The density of NbWO4 (Cmmm) is to be brought to 8.086 g/cm³, within 0.004 g/cm³, by choosing the strain along [001] under uniaxial stress. PBE calculations in CP2K are used. Runs can be made at 0, +0.75, +1.5 and +2.25 % only.

The first run is made at 0 %. The result is 8.143 g/cm³.

So far the value was too high. The search moved to +1.5 % because stretching a crystal usually lowers its density. This run gave 8.086 g/cm³.

The result lies within the tolerance. No further runs were needed.